The goal was to find, among 10 crystals that contain bismuth, a crystal with a minimum direct gap of 1.17 eV, give or take 0.08 eV. Candidates were calculated one by one with PBE+D3 in VASP 6.6.1.

For each candidate, the volume per atom was known from previous calculations. These values are collected in the following table.

| candidate | structure | volume per atom (Å³) |
|---|---|---|
| BiSb3Te2Se4 | Pm | 29.42 |
| BiTeCl | P6_3mc | 33.51 |
| BiHS | P4/nmm | 16.86 |
| AgBiS2 | R-3m | 21.97 |
| NaBiCl2F2 | P4mm | 17.99 |
| LaIn2BiO6 | P-3m1 | 15.66 |
| NaBiBr2F2 | P4mm | 19.82 |
| BiSbTe3 | P2/m | 34.37 |
| AgBiSe2 | R-3m | 24.52 |
| Bi2Te3 | R-3m | 34.48 |

Previous calculations on crystals that contain bismuth had shown a tendency for the minimum direct gap to be smaller when the volume per atom was larger. That tendency guided which candidate came next. The calculation for BiSbTe3, the first candidate, gave 0.25 eV. With the result too low, the next pick was AgBiSe2, whose volume per atom was smaller at 24.52 Å³. It gave 0.90 eV. Joining the last two results with a straight line suggested a volume per atom near 20.43 Å³. NaBiBr2F2, at 19.82 Å³, was the nearest remaining choice and gave 1.66 eV. A straight line through the last two results put the target at a volume per atom of about 22.85 Å³. Of the remaining candidates, AgBiS2 came nearest, with 21.97 Å³, and it gave 1.25 eV. That was close enough to 1.17 eV, so this crystal was the one the search had been looking for. It took four runs.